Task: find the share of S replaced by Se at which the volume per atom of SiS2 (I-42d) reaches 25.16 Å³, within 0.20 Å³. Calculations with PBE in GPAW answer this. The available settings are 0, 25, 50, 75 and 100 %, and nothing in between can be run.

At 25 %, the first result is 24.23 Å³. The value falls short of the target. To find the direction, a second run is made at 0 %. Result: 23.14 Å³. From the last two runs, a linear estimate gives roughly 46 %. 50 % is the nearest setting on offer, and it yields 25.27 Å³. That is within the tolerance of the target, so the search ends.

All runs described above are listed below in the order they were made.

```
share replaced (%)  volume per atom (Å³)
25                                 24.23
0                                  23.14
50                                 25.27
```